# On the choice of biaxial strain in the (001) plane that gives NiPS3 (C2/m) a desired mean nearest-neighbour distance

We ask what biaxial strain in the (001) plane brings the mean nearest-neighbour distance of NiPS3 (C2/m) to 2.108 Å, allowing a deviation of 0.001 Å. The answer is sought through calculations with PBE+D3(BJ) in VASP 6.6.1. It should be kept in mind that the available settings are restricted to -1, -0.5, 0, +0.5 and +1 %, and no calculation can be performed between or beyond them.

At 0 %, the starting point, the result is 2.112 Å. It is known that stretching a crystal usually moves its atoms apart. With the current value too high, this fixes the side on which the search must continue, and the run with -1 % returned 2.105 Å. A linear estimate from the last two results places the target at about -0.57 %, so the next run is made at -0.5 %, the closest setting available, and gives 2.109 Å. That is close enough to 2.108 Å, so no further run is needed.